Worked example: the biaxial strain in the (0001) plane at which Si3Sn2C (P3m1) reaches a given volume per atom

We wish to know the biaxial strain in the (0001) plane at which the volume per atom of Si3Sn2C (P3m1) comes to 21.2 Å³, give or take 0.1 Å³. Calculations with PET-OMat-S, carried out in UPET 0.3.1, will settle the question. The settings at which a run can be made are 0, +1.5, +3 and +4.5 %, and none besides.

A first calculation at +4.5 % yields 22.8 Å³. It is known that stretching a crystal usually gives it more volume. With the present result too high, that points us towards +3 %, and the calculation there gives 22.3 Å³. Drawing a straight line through the two most recent results, we expect the target near -0.3 %. We therefore run at 0 %, the closest setting to hand, and obtain 21.3 Å³. This is within the tolerance, so the search stops here.